Al2AsP (R3m): adjusting biaxial strain in the (0001) plane to reach a required volume per atom

In this example, runs with PET-MAD-S 1.6 in UPET are made at different settings of biaxial strain in the (0001) plane until the volume per atom of Al2AsP (R3m) lies within 0.080 Å³ of 21.730 Å³. The admissible settings are -2.4, -1.2, 0, +1.2 and +2.4 %, and no values between them are computed.

Starting at +1.2 %, the calculation gives 22.094 Å³. So far the value is too high. It is known that stretching a crystal usually gives it more volume. The search therefore moves to 0 %, with the result 21.700 Å³. This agrees with the target of 21.730 Å³ to within the tolerance, which ends the search after two runs.